For 12 crystals of space group R3, PBEsol calculations in VASP 6.6.1 determine the formation energy one crystal at a time until one matches -1.43 eV/atom within 0.09 eV/atom.

The following table lists the volume per atom for each candidate, taken from earlier calculations.

```
candidate       volume per atom (Å³)
AlFeBi2O6                      11.73
Mg3ZnSi2Sn2O12                 10.08
Ga5SbAs4P2                     23.05
AlGa3Se6                       21.07
Ni3SeS                         13.63
InAu4Sn                        19.44
In3AsO6                        12.73
Ag6SbPSe6                      23.11
AlGa5As6                       22.74
Ir4Si3Ge                       13.52
Li2WSnO6                       10.44
LaSc2InO6                      14.06
```

The search draws on a trend from earlier results: crystals of space group R3 with a larger volume per atom mostly have a higher formation energy. First, we calculate AlFeBi2O6 and obtain -1.72 eV/atom. The result falls short of the target. We pick Ni3SeS, with a larger volume per atom of 13.63 Å³, and obtain -0.39 eV/atom. A linear estimate through the last two results gives a volume per atom of about 12.14 Å³ for the target. In3AsO6, at 12.73 Å³, comes closest among those left and yields -1.45 eV/atom. This is the crystal the search looks for, so the search stops.